## Searching among sheets that contain tellurium for a given ionisation energy

The task is to find which of 11 sheets that contain tellurium has an ionisation energy of 4.389 eV, within 0.050 eV. The ionisation energy is calculated for one candidate at a time, with PBEsol in PySCF.

Each candidate has already had its band gap calculated, and these earlier results are summarised below.

| candidate | band gap (eV) |
|---|---|
| MnBiSbTe4 | 0.5 |
| PbBi2Te4 | 0.9 |
| SnBi2Te4 | 0.6 |
| SnBiSbTe4 | 0.6 |
| WTeSe | 1.4 |
| Pt3TeSe3S2 | 1.4 |
| Sn2TeSe | 0.5 |
| Bi2Sb2Te5Se | 0.6 |
| Bi2Te3 | 0.9 |
| As2Te3 | 0.8 |
| GeBi2Te4 | 0.8 |

Earlier results for sheets that contain tellurium show that those with a larger band gap mostly have a higher ionisation energy, and we use this to guide the choice of the next candidate.

The search starts with PbBi2Te4, for which the result is 4.536 eV.

Since the result is above the target, we turn to a crystal with a smaller band gap, namely As2Te3 (0.8 eV). It gives 4.370 eV.

This is the crystal we were looking for, so the search ends here after two runs.